For 11 crystals of space group P3m1 that contain germanium, the aim is to find one with a volume per atom of 22.29 Å³ (tolerance 0.50 Å³). The volume per atom was obtained one candidate at a time, using CHGNet 0.3.0 in the chgnet package. For each candidate, the mean atomic mass is already available:

```
candidate   mean atomic mass (u)
Mg2Co3GeO6                  32.8
Si3Ge5                      55.9
Si7GeC8                     22.8
Si15Ge                      30.9
Si2GeC                      35.2
Ge2SnTeSe2                  91.6
Si5GeC6                     23.8
Si5Ge3                      44.8
ZrHfGeO6                    48.7
SiGe3                       61.5
Si3Ge2Sn                    58.0
```

Previous results on crystals of space group P3m1 that contain germanium were used as a guide. For these, a higher mean atomic mass has mostly been accompanied by a larger volume per atom. For Si2GeC, taken as the first candidate, 14.56 Å³ is obtained. As the result is below the target, SiGe3 was chosen next for its higher mean atomic mass (61.5 u). This gives 22.95 Å³. From a straight line through the two most recent results, a mean atomic mass of about 59.4 u is expected to meet the target. Si3Ge2Sn, with 58.0 u, is nearest among those left and yields 23.64 Å³. Contrary to the rule of thumb, Si3Ge2Sn moved the result away from the target. Mean atomic mass alone does not decide the outcome, and the search goes on. To bring the result down, Si3Ge5 was tried, having a lower mean atomic mass of 55.9 u. It gives 22.50 Å³. This is therefore the crystal that was being looked for, with the target of 22.29 Å³ met within tolerance.